The target is a minimum direct gap of 1.4 eV, within 0.1 eV, among 10 crystals that contain potassium. The minimum direct gap is obtained for one candidate at a time from r2SCAN+D3(BJ) calculations in VASP. Prior to these calculations, all structures were relaxed with PBE. The table below lists the candidates together with their mean atomic masses, which are already known.

```
candidate    structure  mean atomic mass (u)
CsKTeCl6         F-43m                    57
K2CuBiBr6        Fm-3m                    83
K2CuBiCl6        Fm-3m                    56
K2CO3             C2/c                    23
K2CuBiI6         Fm-3m                   111
KLaSn2O6        P4/mmm                    51
K2Hg3Ge2Se8         C2                    97
K2Hg3Ge2Te8         C2                   123
K2Hg3Ge2S8          C2                    72
KNaGeAs2          Ima2                    57
```

Among crystals that contain potassium, a higher mean atomic mass has mostly gone with a smaller minimum direct gap in earlier results, and the search makes use of this.

The first candidate is K2Hg3Ge2S8, whose minimum direct gap comes out as 2.4 eV.

As the value exceeds the target, the next candidate is chosen with a higher mean atomic mass. This is K2Hg3Ge2Se8 (97 u), which yields 1.7 eV.

A straight line through the last two results puts the target at a mean atomic mass of about 108 u. K2CuBiI6 comes nearest among those left, at 111 u. It gives 1.4 eV.

Having reached the target after three runs, the search ends with this crystal.